This report follows a search among 15 crystals that contain sulfur. The target is a shear modulus of 20.5 GPa within 0.6 GPa, and we calculate each candidate with MACE-MPA-0+D3(BJ) in MACE.

For each candidate, the formation energy is already known from earlier calculations:

```
candidate,formation energy (eV/atom)
HfSn4S10 (C2/m),-0.77
SiGeS4 (Pbcm),-0.56
Zr3Se4S2 (C2/m),-1.45
ZrHf2Se5S (P3m1),-1.42
Sb3AsTe5S (R3m),-0.13
CaSn3Se2S2 (P4/mmm),-0.93
Cd4TeSe2S (Cm),-0.53
CdHg4Te4S (Imm2),-0.18
In3Sb3SeS8 (Cm),-0.51
Sb2Te2S (R3m),-0.19
Al4TeSe2S (P31m),-0.62
Ga2S5 (C2/m),-0.45
Hf4TeSe6S (P3m1),-1.35
Na2GeS3 (Cmc2_1),-0.93
Lu4S5O (C2),-2.39
```

The choice follows a trend from earlier results for crystals that contain sulfur: where the formation energy is higher, the shear modulus is mostly lower.

The search begins with Al4TeSe2S. Its shear modulus is 16.2 GPa. The last value lies below the target, so the next candidate needs a lower formation energy. We choose CaSn3Se2S2 (-0.93 eV/atom), which gives 20.9 GPa. This crystal meets the criterion, and the search closes.